Crystals that contain tin screened for maximum zone-centre phonon frequency without LO shift

The target is a maximum zone-centre phonon frequency without LO shift of 832.7 cm⁻¹, within 30.0 cm⁻¹. The candidates are 14 crystals that contain tin. They are calculated one after the other with SevenNet-0 in SevenNet.

We start from earlier calculations of the volume per atom. The table gives it for every candidate.

```
candidate            volume per atom (Å³)
ScCuSn2O6 (Amm2)                    13.49
Si7Ge3Sn2 (P3m1)                    23.31
TiSn3Se8 (R-3m)                     26.89
GeSn2Pb (Pmm2)                      35.39
Sr3Hf2SnO9 (P-3m1)                  14.10
Si2GeSn3Se12 (P1)                   30.08
BaSrZrSnO6 (Pmmm)                   14.69
SiSn2CO8 (Cmmm)                     11.62
Ca2ZrSnO6 (I4/m)                    13.30
Ru2Ge3SnO9 (P4/mmm)                 12.57
CuAg5Sn2 (Pm)                       18.67
BaTi2SnO7 (Imma)                    12.83
Si2Sn3 (Cm)                         29.20
Ba3Al2SnO8 (Cm)                     14.44
```

Earlier work on crystals that contain tin links volume per atom to maximum zone-centre phonon frequency without LO shift. A larger volume per atom mostly comes with a lower maximum zone-centre phonon frequency without LO shift. The choice of candidates follows this. TiSn3Se8 is calculated first and gives 200.1 cm⁻¹. Since the result is too low, the next choice is CuAg5Sn2, with a smaller volume per atom of 18.67 Å³. The calculation gives 147.2 cm⁻¹. CuAg5Sn2 does not follow the rule of thumb. Its result lies further from the target. The volume per atom is clearly not the only factor, and the search goes on. Since the result is too low, the next choice is Ru2Ge3SnO9, with a smaller volume per atom of 12.57 Å³. The calculation gives 837.6 cm⁻¹. The result matches the target within the tolerance. The search ends with this crystal after three runs.